## Search among films with (11-20) faces that contain arsenic for a target electron affinity

Calculations with r2SCAN in GPAW are run on 14 films with (11-20) faces that contain arsenic, one after the other, until one has an electron affinity of 3.686 eV within 0.040 eV. Structures were taken from an earlier relaxation with PBEsol.

For each candidate, the band gap from earlier calculations is shown in the table.

| candidate | crystal structure | film | band gap (eV) |
|---|---|---|---|
| Al2Ga4Sb3As3(11-20) | – | 8 Å, Sb at the surface | 0.7 |
| Al2GaAs2P(11-20) | P3m1 | 4.0 Å | 2.2 |
| In2SbAs(11-20) | P3m1 | 8.9 Å | 1.3 |
| AlGa2AsP2(11-20) | P3m1 | 7.8 Å | 1.5 |
| Ga2AsP(11-20) | R3m | 7.8 Å | 1.4 |
| Ga3AsP2(11-20) | P3m1 | 7.8 Å | 1.4 |
| GaIn2As3(11-20) | P3m1 | 8.4 Å | 1.3 |
| Al3As2P(11-20) | P3m1 | 9.9 Å | 1.1 |
| BeGeAs2(11-20) | R3m | 3.8 Å | 1.1 |
| GaAs(11-20) | wurtzite | 4.0 Å | 2.1 |
| In3As2P(11-20) | P3m1 | 4.2 Å | 1.9 |
| AlTlAsP(11-20) | P3m1 | 10.3 Å | 0.9 |
| GaAlAs2(11-20) | R3m | 6.0 Å | 0.5 |
| Cd2AsCl(11-20) | R3m | 4.4 Å | 2.2 |

Earlier results for films with (11-20) faces that contain arsenic show that those with a larger band gap mostly have a smaller electron affinity. This guides the choice.

First candidate: Cd2AsCl(11-20). Result: 3.544 eV.

Too low. Next is GaAs(11-20), whose band gap is smaller at 2.1 eV. The result is 3.705 eV.

This meets the target of 3.686 eV. The search ends here.